Using HSE06 in VASP 6.6.1, we searched for the number of layers giving a minimum direct gap of 2.524 eV for SnS2 (P6_3mc), to within 0.010 eV. All structures had first been relaxed with r2SCAN+D3(BJ). Only the settings 1, 2, 3 and 4 layers were accessible to the calculations.

At 1 layer, the first result was 2.746 eV. Because the first run, at an extreme setting, already gave a value that was too high, the search could only move in one direction. 3 layers came next and gave 2.521 eV. This met the target of 2.524 eV within the tolerance after two runs in total.